Which pressure brings the bulk modulus of Cr (bcc) to 299.51 GPa, give or take 2.00 GPa? The answer comes from PBEsol calculations in Quantum ESPRESSO 7.5. No values are stored for settings other than 0, 2, 4, 6 and 8 GPa.

Starting at 0 GPa gives a value of 283.17 GPa. With the first run at an extreme setting and a result below the target, there is no room to go further out. The search continues with 4 GPa and obtains 298.91 GPa. With the target of 299.51 GPa met within the tolerance, the search ends.